From 10 crystals that contain silicon, a crystal is to be identified whose minimum direct gap is 2.733 eV, within 0.100 eV. The minimum direct gap is obtained one candidate at a time from LDA calculations in SIESTA 5.4.2. Prior to the calculations, each crystal structure had been relaxed with PBE. The following table gives the mean atomic mass of all candidates, as known beforehand.

| candidate | structure | mean atomic mass (u) |
|---|---|---|
| ZrSiO4 | F-43m | 30.55 |
| Ge2SiN4 | P2_1/m | 32.77 |
| Si5GeN8 | Pm | 23.22 |
| SiGeSn2O8 | Pmmm | 38.84 |
| SnSiO4 | P-42_1m | 35.13 |
| ZnSiO3 | R-3 | 28.29 |
| Al4SiO8 | C2/m | 20.31 |
| HfSi5N8 | I-4 | 30.78 |
| Ti2Si2SN4O | Cm | 25.60 |
| TiSiO4 | P-42_1m | 23.32 |

Among crystals that contain silicon, the minimum direct gap has in earlier results mostly fallen as the mean atomic mass rises, and the search is guided accordingly. For Al4SiO8, the first candidate, the calculation gives 4.438 eV. As the value exceeds the target, the next candidate should have a higher mean atomic mass. This is ZnSiO3, at 28.29 u, which gives 3.868 eV. To lower the result, the search moves to a higher mean atomic mass: Ge2SiN4, with 32.77 u, gives 2.773 eV. This lies within the tolerance, and the crystal is accordingly the one sought.